### Selection by ionisation energy within a set of films that contain tin

We look for a crystal among 11 films that contain tin whose ionisation energy is 4.68 eV, to within 0.10 eV. Each candidate is calculated in turn, using r2SCAN+rVV10 in VASP 6.6.1. The crystal structures were relaxed beforehand with r2SCAN.

The candidates and their band gaps, known from earlier calculations, are shown in the table below.

```
candidate,crystal structure,film,band gap (eV)
SiSn(11-20),wurtzite,"4.2 Å, H-capped",3.0
SnPb2Se3(100),Immm,8.5 Å,1.1
SnO2(001),Fd-3m,8.9 Å,1.6
HfSnO4(001),P2_1/c,10.7 Å,3.0
GeSnN2(010),Ima2,11.5 Å,0.8
Ge3Sn(11-20),R3m,"6.3 Å, H-capped",1.3
SnSiO4(010),Cmmm,12.9 Å,2.1
BeSnAs2(110),I-42d,15.8 Å,0.6
GeSnSeS(11-20),R3m,6.0 Å,0.9
BaAg2SnS4(010),I222,7.1 Å,2.0
Si5Sn(010),Imm2,"11.9 Å, H-capped",0.8
```

Earlier results for films that contain tin show that those with a larger band gap mostly have a higher ionisation energy. This trend guides the choice of candidates.

The search begins with BaAg2SnS4(010), which gives an ionisation energy of 5.94 eV.

The value is above the target. The next candidate needs a smaller band gap. SnPb2Se3(100) has 1.1 eV and gives 4.65 eV.

This is the crystal that was looked for. No further candidates need to be checked.